# Finding the strain along the line at right angles to a shortest lattice vector under uniaxial stress that gives a target mean nearest-neighbour distance for MoTeSe (single layer)

Calculations with Stillinger-Weber in LAMMPS 22 Jul 2025 were used to find the strain along the line at right angles to a shortest lattice vector under uniaxial stress at which the mean nearest-neighbour distance of MoTeSe (single layer) is 2.604 Å, within 0.001 Å. There are no runs outside -0.75, 0, +0.75 and +1.5 %, so intermediate settings cannot be checked.

A first run at 0 % yields 2.611 Å. The last value is too high, and stretching a crystal usually moves its atoms apart. The next setting is therefore −0.75 %, with a result of 2.604 Å. The target was 2.604 Å, and this result is within the tolerance, which ends the search.